Searching crystals of four elements for a target entropy at 298 K

The aim was to identify which of 10 crystals of four elements had an entropy at 298 K of 11.44 J/(K·mol of atoms) within 1.00 J/(K·mol of atoms). Candidates were calculated one after the other with PBEsol in Quantum ESPRESSO.

The mean nearest-neighbour distance of each candidate, known from earlier calculations, is listed below.

| candidate | structure | mean nearest-neighbour distance (Å) |
|---|---|---|
| BaAlSiH | P3m1 | 2.1401 |
| Sr6SnPbO2 | Fm-3m | 2.7630 |
| BaAgSF | P4/nmm | 2.6298 |
| CdHgTeSe | Pmm2 | 2.7016 |
| Na2MgZnAs2 | P-4m2 | 2.7504 |
| TaRuWMo | F-43m | 2.7143 |
| AlBSbN | R3m | 1.8421 |
| ZnCdSeS | P3m1 | 2.4387 |
| AlBPN | R3m | 1.7652 |
| AlBAsN | R3m | 1.7910 |

Candidates were chosen according to earlier findings for crystals of four elements, in which a larger mean nearest-neighbour distance mostly accompanied a higher entropy at 298 K.

1. The first candidate was CdHgTeSe, with a calculated entropy at 298 K of 48.87 J/(K·mol of atoms).
2. Since the value exceeded the target, the next candidate was chosen with a smaller mean nearest-neighbour distance. The calculation for AlBPN (1.7652 Å) yielded 10.82 J/(K·mol of atoms).

This value fell within the tolerance, so the crystal was accepted and the search was concluded.